For In8AsP7 (Fmm2), the biaxial strain in the (001) plane was sought at which the density equals 4.653 g/cm³, within 0.005 g/cm³. The answer was obtained from GFN1-xTB calculations in tblite. The answer has to be looked for among -1, 0, +1 and +2 %, since runs are possible at these settings only.

A first run was made at +2 % and gave 4.624 g/cm³. Because the result so far was too low and stretching a crystal usually lowers its density, +1 % was chosen next. It gave 4.656 g/cm³. The target of 4.653 g/cm³ is met within the tolerance, so no further runs were needed. By interpolation between the runs, exactly 4.653 g/cm³ would be reached at about +1.09 %.